For ScGaB2N4 (P-42m), we look for the strain along [110] under uniaxial stress that brings the minimum direct gap to 2.609 eV, within 0.003 eV. The runs are done with PBE in GPAW 26.7.0. The geometries are those obtained by relaxing each crystal with PBEsol. Runs can only be done at -0.8, 0, +0.8 and +1.6 %. Nothing in between is available.

We start at 0 % and obtain 2.574 eV. This is too low, and a single run does not show which way to go. A second run at +1.6 % gives 2.619 eV.

The results at 0 % and +1.6 % enclose the target. At +0.8 %, between them, the calculation gives 2.611 eV. That is close enough to the target of 2.609 eV, so the search stops here after three runs. For exactly 2.609 eV, interpolation between the runs suggests about +0.757 %.